A crystal is sought among 16 crystals of space group R3m whose density lies within 0.30 g/cm³ of 3.47 g/cm³. The candidates are calculated in turn with PET-OMat-S, run in UPET.

For all candidates the mean atomic mass is known in advance:

```
candidate    mean atomic mass (u)
Zn3Cd2S5                    58.13
B2SbP                       43.59
PtGeTeS                    106.84
Co2Ni3Cu2                   60.15
GaIn4As2P3                  77.18
Co3Ni3Ru                    64.85
B5Sb2P3                     39.05
Al2Ga3Sb2P3                 59.96
LiGaS2                      35.20
HfWMoC2                     96.46
SrPH                        39.87
AlCuNCl                     35.00
Si2C3                       18.44
In4As2PN                    81.76
K4CdAsP                     53.53
Cu5SeS4                     52.49
```

Among crystals of space group R3m, earlier results show a common trend: the higher the mean atomic mass, the higher the density, in most cases. This trend directs the search.

We start with B2SbP, which gives 4.83 g/cm³. The last value is too high. Choosing a lower mean atomic mass leads to AlCuNCl, with a mean atomic mass of 35.00 u, which gives 3.51 g/cm³. Since this value is within the tolerance of the target, the crystal is the one sought, found after two runs.